Which of the crystals of space group Cmcm that contain oxygen has the wanted formation energy

Which of 11 crystals of space group Cmcm that contain oxygen has a formation energy of -2.3512 eV/atom, within 0.0700 eV/atom? The formation energy is calculated with PBEsol in SIESTA 5.4.2, one candidate at a time.

Earlier calculations give the volume per atom for each candidate, as listed below.

```json
[
  {"candidate": "KAuO2", "volume per atom (Å³)": 19.19},
  {"candidate": "MgTi2O5", "volume per atom (Å³)": 11.41},
  {"candidate": "Al2SnO5", "volume per atom (Å³)": 11.26},
  {"candidate": "CdSn2O5", "volume per atom (Å³)": 14.50},
  {"candidate": "Na2SnO3", "volume per atom (Å³)": 15.11},
  {"candidate": "BaMoO3", "volume per atom (Å³)": 13.60},
  {"candidate": "CsCuO", "volume per atom (Å³)": 24.88},
  {"candidate": "NaAuO2", "volume per atom (Å³)": 14.84},
  {"candidate": "MgMoO3", "volume per atom (Å³)": 9.86},
  {"candidate": "CaMoO3", "volume per atom (Å³)": 11.10},
  {"candidate": "AgAuO2", "volume per atom (Å³)": 14.48}
]
```

For crystals of space group Cmcm that contain oxygen, earlier results indicate that the formation energy is mostly higher where the volume per atom is larger, which informs the choice of candidate. The search begins with CdSn2O5, which gives -1.5678 eV/atom. Too high. Next comes CaMoO3, whose volume per atom is smaller at 11.10 Å³, and it gives -2.4957 eV/atom. Using a straight line through the last two results, the target volume per atom is about 11.63 Å³. Among the remaining candidates MgTi2O5 is closest, at 11.41 Å³, and yields -3.1749 eV/atom. Contrary to the rule of thumb, the value for MgTi2O5 is further from the target, so more than volume per atom matters. The search proceeds. AgAuO2 follows, as its volume per atom of 14.48 Å³ is larger and the last result was too low. The result is 0.0295 eV/atom. Since the result is too high, BaMoO3 is chosen for its smaller volume per atom (13.60 Å³). It gives -2.3738 eV/atom. This is within the tolerance of the target, so this crystal is the one sought.